For ZrHfTi2O8 (Pmmm), the question is which biaxial strain in the (001) plane brings the volume per atom to 11.60 Å³, within 0.04 Å³. This is answered by calculations with r2SCAN in the unnamed code. Runs are limited to -2, -1, 0, +1 and +2 %, and no intermediate settings are available.

The first run, at -2 %, gives 11.24 Å³.

So far the value is too low. It is known that stretching a crystal usually gives it more volume. The search therefore moves to -1 %, which gives 11.42 Å³.

A straight line through the last two runs reaches the target at about 0.0 %. The nearest available setting is 0 %, which gives 11.61 Å³.

The target value is thus reached within the tolerance, and the search ends at this point.